Finding the pressure at which SmTi2AlN (P4/mmm) attains a chosen lattice parameter a

At what pressure does SmTi2AlN (P4/mmm) reach a lattice parameter a of 4.1332 Å, within 0.0020 Å? I addressed this with a series of PBEsol calculations in VASP. Calculations can be carried out only at the following settings: 0, 1.5, 3 and 4.5 GPa.

The initial calculation at 0 GPa resulted in 4.1786 Å. It is known that pressure usually shortens the lattice parameters. As my value so far was too high, I moved to 1.5 GPa, where the calculation gave 4.1629 Å. The last two runs, joined by a straight line, point to about 4.3 GPa. At 4.5 GPa, the closest available setting, I obtained 4.1337 Å. The result agrees with the target within the tolerance, and the search was complete after three runs.